## Selecting from crystals that contain antimony by Debye temperature

Which of 10 crystals that contain antimony has a Debye temperature of 197.6 K, to within 1.0 K? We calculate the Debye temperature with SG4 in VASP, one candidate at a time.

We already have the volume per atom for each candidate from previous calculations:

| candidate | structure | volume per atom (Å³) |
|---|---|---|
| GaHgSbSe | R3m | 28.584 |
| GaHgSbTe | R3m | 31.236 |
| In4GeSb2Te | I-42m | 33.355 |
| InSb | zinc blende | 34.564 |
| In2SbAs | Pmn2_1 | 31.215 |
| Ga3InSb4 | P-43m | 29.913 |
| In2SbAs | P-4m2 | 31.268 |
| Al4GaSb2As3 | I-4m2 | 25.025 |
| In2SbAs | Pmm2 | 31.215 |
| Ga2In5Sb7 | R3m | 32.809 |

We choose with a rule drawn from earlier results for crystals that contain antimony: a larger volume per atom mostly means a lower Debye temperature.

1. We calculate In2SbAs (Pmn2_1) first and obtain 208.4 K.
2. That is too high, so next we take a crystal with a larger volume per atom: In2SbAs (P-4m2), whose volume per atom is 31.268 Å³. It gives 207.1 K.
3. To bring the value down, we pick Ga2In5Sb7, whose volume per atom of 32.809 Å³ is larger. This yields 198.1 K.

This result is within the tolerance of the target value, so the search stops, having needed three runs.